# Search for the biaxial strain in the (010) plane that gives Ge3Se4O2 (P1) a target volume per atom

At which biaxial strain in the (010) plane does Ge3Se4O2 (P1) have a volume per atom of 23.94 Å³? A deviation of up to 0.07 Å³ is accepted. The search uses r2SCAN calculations run in the unnamed code. Only the settings -2.4, -1.2, 0, +1.2 and +2.4 % are available for runs.

The first run is made at 0 %. It gives 23.26 Å³. The current value is too low. It is known that stretching a crystal usually gives it more volume. The next setting is chosen on that basis. The run uses +2.4 %. It gives 23.98 Å³. The target of 23.94 Å³ is met within the tolerance. The search stops here. An exact 23.94 Å³ would follow at roughly +2.27 %, by interpolation between runs.